Calculations with PBEsol, run in VASP, are used to find the shear strain between [001] and [100] that brings the mean nearest-neighbour distance of GaCu6Sb (Pmm2) to 2.5615 Å, allowing 0.0020 Å either way. The calculations can only be run at a fixed set of settings, however: 0, +2.25, +4.5 and +6.75 %.

The first run, at +4.5 %, gives 2.5463 Å. That is too low, and a single run does not show which way to go, so a second is made at 0 %. It gives 2.5688 Å. A straight line through the last two runs reaches the target at about +1.5 %. The nearest available setting is +2.25 %, which gives 2.5619 Å. That is within the tolerance, so the search stops here.